At what pressure does the mean nearest-neighbour distance of PbTe (rock salt) reach 3.2039 Å, to within 0.0070 Å? In this example we answer that question with PBEsol calculations in ABINIT. Runs are possible at 0, 1.5, 3 and 6 GPa, and at no other settings in between or beyond these.

At 0 GPa, the first run comes out at 3.2225 Å. With the value currently too high, we can use the fact that pressure usually brings the atoms closer together. This points us to 3 GPa, which gives 3.1605 Å. The last two runs define a straight line, which crosses the target near 0.9 GPa. The closest setting on offer is 1.5 GPa. It gives 3.1894 Å. The settings 0 GPa and 1.5 GPa are neighbours, and the target of 3.2039 Å lies between their results, but neither result is within the tolerance. The closest is 1.5 GPa, with 3.1894 Å. A straight line between the two results would reach the target at about 0.8 GPa.